LaLuAl2O6 (R32): adjusting biaxial strain in the (0001) plane to reach a set volume per atom

Runs with MACE-MPA-0 in MACE 0.3.16 search for the biaxial strain in the (0001) plane that brings the volume per atom of LaLuAl2O6 (R32) to 10.42 Å³, within 0.03 Å³. Runs are possible only at -1.2, 0, +1.2 and +2.4 %.

Starting at 0 % yields 10.64 Å³. So far the result is too high, and stretching a crystal usually gives it more volume. That points to −1.2 %, which gives 10.44 Å³. This lies within the tolerance. Done in two runs.